Calculations with PBEsol, performed in GPAW 26.7.0, are used to find the biaxial strain in the (001) plane that brings the maximum zone-centre phonon frequency without LO shift of CoSi2 (fluorite) to 400.5 cm⁻¹ within 3.0 cm⁻¹. Runs can be carried out at -4.5, -3, -1.5 and 0 % and at no other settings.

The first calculation, at 0 %, gives 345.0 cm⁻¹. With the first run placed at the extreme setting and its value too low, all remaining candidates lay on one side. Of these, -3 % was calculated next and yielded 379.4 cm⁻¹. The last two runs define a straight line that meets the target near -4.8 %. The closest setting that can be used is -4.5 %, which gives 398.6 cm⁻¹. This result meets the target within the tolerance. The search was accordingly concluded, three runs having been made in all.